We sought the share of In replaced by Al at which the mean nearest-neighbour distance of In4SbAsP2 (Pm) reaches 2.426 Å, within 0.003 Å, using PBEsol calculations in VASP. Runs are available at 0, 25, 62.5, 87.5 and 100 % and at no other settings.

We began at 62.5 %, which yields 2.457 Å.

The value is too high. A further run at 0 % was needed to determine the direction of the trend, and gives 2.593 Å.

The last two values, joined by a straight line, point to about 77 %. Since 87.5 % is the closest available setting, it was used next and gives 2.427 Å.

The search therefore ends at 87.5 %, with 2.427 Å, after three runs.